The question here is at which pressure the density of Cu2O (Pn-3m) reaches 6.41 g/cm³, within 0.02 g/cm³. We answer it with PBEsol calculations in VASP 6.6.1. The available settings are 0, 3, 6 and 9 GPa, and no others can be run.

Our first run is at 0 GPa, with a result of 6.27 g/cm³.

Given that pressure raises the density, and with the last value too low, the search moves on to 6 GPa. That run gives 6.54 g/cm³.

The last two runs, joined by a straight line, point to about 3.1 GPa. So we take 3 GPa, the closest available setting, which gives 6.41 g/cm³.

This falls inside the tolerance, so the search is finished.